We searched 10 sheets that contain oxygen for one with a work function of 7.789 eV, within 0.100 eV, computing the work function of each candidate in turn with rev-vdW-DF2 in VASP.

From earlier calculations, the candidates have the following values of mean nearest-neighbour distance.

| candidate | form | mean nearest-neighbour distance (Å) |
|---|---|---|
| CuO2 | 4 layers | 1.94 |
| FeClO | 2 layers | 2.05 |
| CoO2 | parallel, O over O | 1.87 |
| PdWO4 | single layer | 1.95 |
| NbFeSe2O2 | 2 layers | 2.14 |
| VClO | 2 layers | 2.08 |
| CoI2O8 | single layer | 1.83 |
| In2O | turned 180°, In over a deeper In | 2.44 |
| CuSn2O3 | 2 layers | 2.15 |
| TiClO | single layer | 2.13 |

Since sheets that contain oxygen with a larger mean nearest-neighbour distance have mostly shown a smaller work function in earlier results, the candidates are chosen with this in mind. The search began with VClO, with a result of 5.365 eV. Since the result is too low, we chose CoO2, whose mean nearest-neighbour distance is smaller at 1.87 Å, and obtained 7.939 eV. The value is above the target, and the next candidate therefore has a larger mean nearest-neighbour distance. For CuO2, with 1.94 Å, the result is 7.846 eV. With this the target of 7.789 eV is met within the tolerance, and this crystal is the answer.